The aim is to find, among 10 crystals of space group P-6m2 that contain fluorine, one with a lattice parameter a of 5.108 Å (tolerance 0.050 Å). Each candidate is calculated in turn with PET-OMat-S in UPET 0.3.1.

The mean atomic mass of each candidate is already known:

```
candidate  mean atomic mass (u)
KHgCO3F                    45.5
KCaCO3F                    22.6
KZnCO3F                    26.2
ScHg2Se3F                 100.3
Hg2AsF                    123.8
KMnCO3F                    24.7
KCdCO3F                    32.9
ScZn2Se3F                  61.7
Mg2ScSe3F                  49.9
KSrCO3F                    29.4
```

Previous results for crystals of space group P-6m2 that contain fluorine say that a higher mean atomic mass mostly means a smaller lattice parameter a, at least within this group. The search relies on that.

1. I started with KZnCO3F. Result: 5.053 Å.
2. Below target, so the next candidate has a lower mean atomic mass: KCaCO3F at 22.6 u. It gives 5.161 Å.
3. Too high. Moving to a higher mean atomic mass, I ran KMnCO3F (mean atomic mass 24.7 u) and got 5.076 Å.

This crystal meets the target within the tolerance. Total: three runs.